Searching crystals of space group P1 that contain oxygen for a wanted effective hole mass

Here the search runs over crystals, not settings: 10 crystals of space group P1 that contain oxygen, each calculated in turn with r2SCAN in the unnamed plane-wave code, until one has an effective hole mass of 1.950 mₑ within 0.100 mₑ. From earlier calculations we already know the minimum direct gap for each candidate:

\begin{tabular}{lr}
\hline
candidate & minimum direct gap (eV) \\
\hline
ScGaSiGeO7 & 4.66 \\
TaNbO5 & 3.22 \\
ZrHf3O8 & 4.90 \\
Ba3SrMo4O16 & 4.41 \\
SiGeSnO6 & 3.83 \\
ScAlGa2O6 & 4.00 \\
SiGeSn2O8 & 3.26 \\
YAl6GaO12 & 4.98 \\
Ge3Se4O2 & 1.86 \\
ScInSiGeO7 & 4.03 \\
\hline
\end{tabular}

In earlier results for crystals of space group P1 that contain oxygen, the effective hole mass mostly rises with the minimum direct gap, so a larger minimum direct gap points to a larger effective hole mass. This guides our choice.

1. The calculation for SiGeSnO6, the first candidate, gives 3.742 mₑ.
2. That is too high, so the next crystal should have a smaller minimum direct gap: TaNbO5, with 3.22 eV. It gives 2.041 mₑ.

That matches 1.950 mₑ closely enough, and we have found our crystal.